Using PBEsol in CP2K, the minimum direct gap is calculated for candidates from a set of 9 crystals of space group Pmm2, one after another, until one reaches 1.878 eV within 0.030 eV. Structural relaxation was done separately, with r2SCAN+rVV10, before the properties were calculated.

The mean atomic mass of each candidate is already known and is listed in the table below.

```
candidate  mean atomic mass (u)
WMo3S8                    60.68
WMo3Se8                   91.95
Ca2TaBiO6                 56.61
Ba2TaBiO6                 76.06
TaPb2BiO6                 90.03
WMo3Te8                  124.37
WMo3O8                    49.97
NbPb2BiO6                 81.23
TaSn2BiO6                 72.33
```

Earlier results for crystals of space group Pmm2 indicate that the mean atomic mass and the minimum direct gap mostly move in opposite directions. Candidates with a higher mean atomic mass are therefore expected to have a smaller minimum direct gap.

The first candidate is NbPb2BiO6, whose minimum direct gap comes out as 1.433 eV. Because the last result is too low, the search moves to a crystal with a lower mean atomic mass, namely Ca2TaBiO6 (56.61 u). The result is 1.863 eV. This is close enough to the target of 1.878 eV, and the search among the crystals ends here.